From 15 crystals that contain zinc, a crystal with a bulk modulus of 126.21 GPa, within 5.00 GPa, was sought. Each candidate was calculated individually with MACE-MPA-0 in MACE. For each candidate, the mean nearest-neighbour distance was already available from earlier calculations and is listed here.

| candidate | structure | mean nearest-neighbour distance (Å) |
|---|---|---|
| Hf2ZnHgO6 | R32 | 2.06 |
| Zn2CdTeS2 | Imm2 | 2.47 |
| MgZn4O8 | F-43m | 2.03 |
| ZnAl6In3 | P1 | 2.77 |
| Ca2Zn3O5 | R3m | 2.05 |
| Zn3CdO4 | P-43m | 2.04 |
| ZnTeO4 | P2/c | 1.94 |
| ZnCd4O5 | I4/mmm | 2.26 |
| Zn4Se3S | Pm-3m | 2.65 |
| MgZnCdO3 | P1 | 2.02 |
| ZnCuO2 | P4/mmm | 2.13 |
| Zn2GaAgS4 | Ama2 | 2.34 |
| MnZnTe2 | P-3m1 | 2.90 |
| ScZn2Al3O8 | R-3m | 1.96 |
| Zn2CoTe3 | Imm2 | 2.59 |

Earlier results for crystals that contain zinc showed that those with a larger mean nearest-neighbour distance mostly had a lower bulk modulus. This guided the choice of candidates. A first calculation for Hf2ZnHgO6 yielded a bulk modulus of 173.82 GPa. The next candidate, Zn2GaAgS4, was chosen for its larger mean nearest-neighbour distance of 2.34 Å, because the previous value was too high. It gave 61.81 GPa. The straight line through the previous two results reached the target at a mean nearest-neighbour distance of about 2.18 Å. Among those left, ZnCuO2 was nearest, at 2.13 Å, and its result was 180.58 GPa. From the last two results, a straight line indicated a mean nearest-neighbour distance of about 2.23 Å. Of the crystals not yet calculated, ZnCd4O5 (2.26 Å) was closest and gave 126.03 GPa. With this result, the crystal that was looked for had been found.